Search over pressure for a chosen lattice parameter c in ZrTiSn2O6 (P4mm)

Search over the pressure for ZrTiSn2O6 (P4mm), target lattice parameter c 4.442 Å, tolerance 0.020 Å. Method PBE, program VASP. Settings that can be run are limited to 0, 2, 4 and 8 GPa.

First run at 0 GPa: 4.610 Å. So far the value is too high. The next run uses 2 GPa, chosen because pressure usually shortens the lattice parameters. It gives 4.451 Å. The target was 4.442 Å, and this result is within tolerance. Done.